This memo tracks a search on Ag3SnP7 (P2_1/m). The biaxial strain in the (001) plane is varied until the density is 5.04 g/cm³ within 0.01 g/cm³. All runs use PBEsol in VASP. Results can be obtained only for 0, +1, +2 and +3 %.

Start at 0 %. Result: 5.12 g/cm³. The last result was too high. The next step follows because stretching a crystal usually lowers its density. It is +1 %, which gives 5.04 g/cm³. The result is close enough to 5.04 g/cm³. The search ends here, after two runs.